Picking out a crystal with the right maximum gap near the Fermi level from point defects in crystals that contain bismuth

We have 10 point defects in crystals that contain bismuth, and we want to find one with a maximum gap near the Fermi level of 0.69 eV, within 0.02 eV. The maximum gap near the Fermi level is calculated with PBEsol in GPAW 26.7.0, one candidate at a time.

Before we begin, it helps to look at the distance to the site's neighbours of each candidate. The values come from earlier calculations and are shown below.

```
candidate    crystal structure                             defect  mean distance to neighbours (Å)
BiSb3Se6                     –  Cd-doped, sheet, cell of 20 atoms                            2.845
Na3BiSe4                 I-43m         Sb-doped, cell of 32 atoms                            2.500
Ca3BiN                   Pm-3m                             25% Sn                            3.409
GeBiSbTe4                    –  Au-doped, sheet, cell of 28 atoms                            2.671
ScBi2SbTe6                   –  Ga-doped, sheet, cell of 20 atoms                            3.082
BiSbSe3                      –  Mg-doped, sheet, cell of 20 atoms                            2.778
BiSbTeSe2                    –   P-doped, sheet, cell of 20 atoms                            2.668
BiSb3Te5Se                   –                       10% P, sheet                            2.633
BiSb3Te4Se2                  –  Ge-doped, sheet, cell of 20 atoms                            2.861
InBi2SbTe6                   –   S-doped, sheet, cell of 20 atoms                            2.657
```

Earlier calculations on point defects in crystals that contain bismuth show a trend that guides our choice: crystals of this kind with a larger distance to the site's neighbours mostly have a smaller maximum gap near the Fermi level.

We begin the search with Mg-doped BiSbSe3. The result is 0.64 eV. Too low. So the next pick has a smaller distance to the site's neighbours. Au-doped GeBiSbTe4, with 2.671 Å, gives 0.40 eV. Here the rule of thumb fails: Au-doped GeBiSbTe4 takes us away from the target. The distance to the site's neighbours is a useful guide, but not the only thing that counts. We go on to the next step. Since the value is too low, a crystal with a smaller distance to the site's neighbours is chosen next. This is Sb-doped Na3BiSe4, with 2.500 Å, and it gives 1.12 eV. A linear estimate from the last two results suggests a distance to the site's neighbours of about 2.602 Å. Among the crystals still left, BiSb3Te5Se with 10% P is nearest, at 2.633 Å. Its result is 0.69 eV. We can stop here: this crystal meets the target of 0.69 eV.